Target volume per atom of AlGa5P2N4 (P3m1): scan over biaxial strain in the (0001) plane

Calculations with PBE in VASP were run for AlGa5P2N4 (P3m1) to find the biaxial strain in the (0001) plane giving a volume per atom of 14.020 Å³, within 0.050 Å³. Only the settings -4.5, -3, -1.5 and 0 % were accessible to the calculations.

A first run was made at 0 %. It gave 14.336 Å³. The next setting followed from physics: stretching a crystal usually gives it more volume. As the value was too high, we ran -3 %, which gave 13.728 Å³.

A linear estimate from the last two runs put the target at about -1.6 %, so we ran at -1.5 %, the closest setting available. It gave 14.020 Å³. The value fell within the tolerance around the target of 14.020 Å³, which ended the search.